Worked example: choosing from crystals that contain silver by density

Among 14 crystals that contain silver, which one has a density equal to 4.916 g/cm³, to within 0.200 g/cm³? We answer this by calculating the density of candidates in turn, using PBEsol in SIESTA. The table lists the candidates together with their mean atomic masses, which are already known.

| candidate | structure | mean atomic mass (u) |
|---|---|---|
| Al7GaAg4 | R3m | 58 |
| TiAg | P4/nmm | 78 |
| ZrAlCuAg | P4mm | 72 |
| Ag3Au | P-3m1 | 130 |
| LiAgO | P4/mmm | 44 |
| AgAuO2 | Cmcm | 84 |
| NbAg | R-3m | 100 |
| CsKAgBiBr6 | F-43m | 97 |
| In2Cu3Ag3 | Pm | 93 |
| Na4AgBr2Cl3 | Immm | 47 |
| NaAgO | half-Heusler | 49 |
| LiAgF2 | P4/mmm | 38 |
| Al2CuAg2 | Immm | 67 |
| NiAgPBr | R3m | 69 |

Previous results for crystals that contain silver suggest that a higher mean atomic mass generally accompanies a higher density. The choice of candidate is guided by this.

The search opens with AgAuO2, which gives 9.657 g/cm³.

Too high, so a lower mean atomic mass is wanted. We take LiAgF2 (38 u), which yields 4.874 g/cm³.

With this result we have found the crystal sought, and the search ends.